This section searches 9 crystals that contain gallium for one with an isotopically pure lattice thermal conductivity at 300 K of 13.4 W/(m K). A deviation of 0.7 W/(m K) is allowed. Each candidate is calculated separately with r2SCAN in the unnamed code. The mean atomic mass does not need to be calculated. The table lists it for every candidate.

| candidate | structure | mean atomic mass (u) |
|---|---|---|
| Ga5InP6 | P3m1 | 54 |
| Ga2In2Bi3As | Pmm2 | 134 |
| Ga3Fe | P4_2/mnm | 66 |
| AlGaBiP | P3m1 | 84 |
| Ga4SbAs2P | R3m | 73 |
| Ga3In2Sb5 | I-4m2 | 105 |
| GaIn2Sb3 | I-4m2 | 111 |
| Ga5Sb3P2 | R3m | 78 |
| GaInSbAs | Pmc2_1 | 95 |

We use a trend to guide the search. For crystals that contain gallium, earlier results link a higher mean atomic mass to a lower isotopically pure lattice thermal conductivity at 300 K in most cases.

The search begins with GaIn2Sb3. Its isotopically pure lattice thermal conductivity at 300 K is 11.9 W/(m K).

This is too low. The next choice is Ga3In2Sb5, which has a lower mean atomic mass of 105 u. Its result is 13.0 W/(m K).

The result lies within the tolerance. This crystal is the answer, found after two runs.